Which of 11 crystals of three elements has a mean nearest-neighbour distance of 2.5663 Å, to within 0.0300 Å? We calculate the mean nearest-neighbour distance one candidate at a time with PET-OMat-S in UPET 0.3.1.

Each candidate's mean atomic mass is available in advance, as listed below.

| candidate | structure | mean atomic mass (u) |
|---|---|---|
| NiRe2Sn | Ama2 | 137.5 |
| AlAgS2 | P3m1 | 49.7 |
| LuVO4 | I4_1/a | 48.3 |
| Ni3Ru2Si10 | Immm | 43.9 |
| AlIn2P3 | Imm2 | 58.3 |
| Cd6PbS7 | R3m | 79.0 |
| Pb2TeSe | R-3m | 155.2 |
| NiAuSn2 | P-6m2 | 123.3 |
| Al2Co5Pt | R-3m | 68.0 |
| Co2Ni4P3 | Amm2 | 49.5 |
| SiSn2C3 | Cm | 50.3 |

The choice is guided by a trend seen in earlier results for crystals of three elements: a higher mean atomic mass mostly means a larger mean nearest-neighbour distance.

For LuVO4, the first candidate, the mean nearest-neighbour distance is 1.8489 Å. Since the value is too low, we move to NiAuSn2, which has a higher mean atomic mass (123.3 u). The result is 2.6263 Å. The result is above the target. Next is Al2Co5Pt, with a lower mean atomic mass of 68.0 u, which gives 2.4326 Å. That falls short. A crystal with a higher mean atomic mass is next, namely Cd6PbS7 at 79.0 u, giving 2.5889 Å. This crystal is the one we were looking for.